Screening of films that contain indium for a target surface energy

It is to be found which of 15 films that contain indium reaches a surface energy of 1.14 J/m² to within 0.04 J/m². For this, PBE calculations in VASP 6.6.1 are run on one candidate at a time.

Values of mean nearest-neighbour distance from earlier calculations are given below for each candidate.

| candidate | crystal structure | film | mean nearest-neighbour distance (Å) |
|---|---|---|---|
| InAlN2(11-20) | P3m1 | 8.3 Å | 1.9308 |
| AlGaIn2As4(010) | Cm | 6.3 Å | 2.5286 |
| InSb(010) | Pmmn | 12.2 Å | 2.9765 |
| In2Ge2O7(110) | C2/m | 5.3 Å | 1.8439 |
| AgInTe2(110) | I-42d | 7.0 Å | 2.7749 |
| SrIn2As2(11-20) | P6_3/mmc | 6.5 Å | 2.7345 |
| InAgAu3(11-20) | P3m1 | 4.6 Å | 2.7970 |
| AlGaInSb3(11-20) | P3m1 | 9.0 Å | 2.7130 |
| GaIn2Te3(100) | Immm | 8.7 Å | 2.9241 |
| InNiAuSn(11-20) | P3m1 | 4.2 Å | 2.5855 |
| YInN2(110) | P4/mmm | 7.2 Å | 2.3495 |
| AlInPt(110) | half-Heusler | 6.6 Å | 2.6315 |
| InCu3O2(100) | P2 | 4.6 Å | 1.9238 |
| In2O3(010) | Pbcn | 11.2 Å | 2.1404 |
| In5SbAs2P2(100) | Imm2 | 8.7 Å | 2.6214 |

The selection is guided by a trend seen in earlier results for films that contain indium: where the mean nearest-neighbour distance is larger, the surface energy is mostly lower.

1. A first calculation was made for YInN2(110), giving 0.80 J/m².
2. Since the result was too low, InAlN2(11-20) was chosen next for its smaller mean nearest-neighbour distance of 1.9308 Å. A value of 1.29 J/m² was obtained.
3. According to a straight line through the last two results, a mean nearest-neighbour distance of about 2.0590 Å is needed. The nearest remaining candidate, In2O3(010) (2.1404 Å), gave 1.24 J/m².

The search has been concluded without a match. On the basis of the results obtained so far and the rule used to guide the search, the wanted crystal is expected to have a mean nearest-neighbour distance between 2.1404 Å and 2.3495 Å, but none of the untried candidates falls in that range. The closest result, 1.24 J/m², was obtained for In2O3(010).